At which biaxial strain in the (001) plane does the mean nearest-neighbour distance of FeCoB2 (P2_1/m) come to 1.9666 Å, within 0.0007 Å? We settle this by calculations with PET-OMat-S in UPET 0.3.1. Calculations are available only at the following settings: -1.6, -0.8, 0, +0.8 and +1.6 %.

At 0 %, the first run gives 1.9612 Å. The value so far is too low. Since stretching a crystal usually moves its atoms apart, the next setting to try is +0.8 %, which gives 1.9654 Å.

We are closer but not there yet, so the next run goes further, to +1.6 %. It yields 1.9687 Å. Neither +0.8 % nor +1.6 % gives a result within the tolerance, although the target of 1.9666 Å lies between their results. Since they are neighbouring settings, there is nothing left to try. We report +0.8 % as the closest, with 1.9654 Å, and note that a straight line between the two results reaches the target near +1.09 %.